The volume per atom of WMo7N8 (P-6m2) is to be brought to 9.807 Å³, within 0.007 Å³, by choosing the strain along [1-100] under uniaxial stress. Calculations use MACE-MPA-0 in MACE. Only the settings -3, -2, -1 and 0 % are available for calculation.

Run 1 is at 0 % and gives 9.936 Å³. The last result was too high. The relevant physical fact is that stretching a crystal usually gives it more volume. Accordingly, -1 % was chosen next. This run gave 9.891 Å³. A linear estimate from the last two runs places the target near -2.9 %. The run at -3 %, the nearest available setting, gives 9.806 Å³. This is within the tolerance. The search is complete.